The aim is a density of 4.897 g/cm³ for Si2GeN4 (Imma), within 0.008 g/cm³, and the strain along [100] under uniaxial stress needed for it is determined by calculation (PBEsol, VASP). For this question, results can be obtained at -1.2, 0, +1.2 and +2.4 % only.

A first run was made at +2.4 %, giving 4.880 g/cm³. The result so far is too low. Given that stretching a crystal usually lowers its density, the appropriate next setting is 0 %, and the value obtained with it is 4.956 g/cm³. As the target is enclosed by the runs at 0 % and +2.4 %, the setting +1.2 % between them was chosen. It gave 4.918 g/cm³. Between the neighbouring settings +1.2 % and +2.4 %, the results pass the target of 4.897 g/cm³, yet neither is within the tolerance. It is estimated by linear interpolation that the target is reached at about +1.9 %. The closest value obtained is 4.880 g/cm³, with +2.4 %.

The runs reported so far are collected in the following table, in the order in which they were made.

```
strain (%)  density (g/cm³)
2.4                   4.880
0                     4.956
1.2                   4.918
```